# Determination of the biaxial strain in its plane that sets the mean nearest-neighbour distance of WSeS (single layer)

This search looks for the biaxial strain in its plane that gives WSeS (single layer) a mean nearest-neighbour distance of 2.4542 Å, allowing 0.0010 Å. All runs are done in VASP with r2SCAN. Runs are possible only at the following settings: -1.6, -0.8, 0, +0.8 and +1.6 %.

Starting point: +1.6 %, with a result of 2.4667 Å.

So far the result is too high. It is known that stretching a crystal usually moves its atoms apart. The next setting is therefore +0.8 %, and it yields 2.4606 Å.

The last two runs define a straight line that meets the target at about -0.04 %. At 0 %, the nearest setting available, the result is 2.4548 Å.

This is within the tolerance of the target, and the search stops after three runs.